## Finding the pressure that gives MgSe (rock salt) a chosen Young's modulus

This section searches for the pressure that brings the Young's modulus of MgSe (rock salt) to 116 GPa, to within 1 GPa, using PBEsol calculations in Quantum ESPRESSO 7.5. Runs are possible at 0, 1.5, 3, 4.5 and 6 GPa, and not at any setting in between.

The result of the first run, at 0 GPa, is 108 GPa. A result below the target from the first run, made at an extreme setting, leaves only one side of the range to explore. The search therefore moves to 1.5 GPa, where the value is 116 GPa. This result, 116 GPa at 1.5 GPa, lies within the tolerance, and the search ends after two runs.